**Adjustment of pressure to reach a set density for HfS2 (CdI2 type)**

For HfS2 (CdI2 type), the pressure giving a density of 5.89 g/cm³, to within 0.05 g/cm³, was sought through a series of calculations with HSE06+D3 in VASP. The runs were restricted to the following settings: 0, 2, 4 and 8 GPa.

A first calculation at 4 GPa yielded 6.59 g/cm³. It was known that pressure raises the density. As the value was too high, 2 GPa was chosen next, and it gave 6.32 g/cm³.

A straight line through the last two runs reached the target at about −1.2 GPa. The nearest available setting, 0 GPa, gave 5.91 g/cm³. This met the tolerance, and the search stopped after three runs.

Each of the runs described above appears in the table below, in the order in which it was made.

| pressure (GPa) | density (g/cm³) |
|---|---|
| 4 | 6.59 |
| 2 | 6.32 |
| 0 | 5.91 |